# Electron affinity of CaC2 (I4/mmm) as a function of thickness of a film with (001) faces

Calculations with r2SCAN in GPAW were used to find the thickness of a film with (001) faces that brings the electron affinity of CaC2 (I4/mmm) to 3.6 eV within 0.1 eV. Calculations are available only at 6.3, 9.5, 12.7 and 15.8 Å.

The first run, at 9.5 Å, gives 4.2 eV.

This is above the target. A single run does not show which direction to take, so a second run was made at 6.3 Å, giving 3.6 eV. This meets the target within the tolerance, so the search terminates.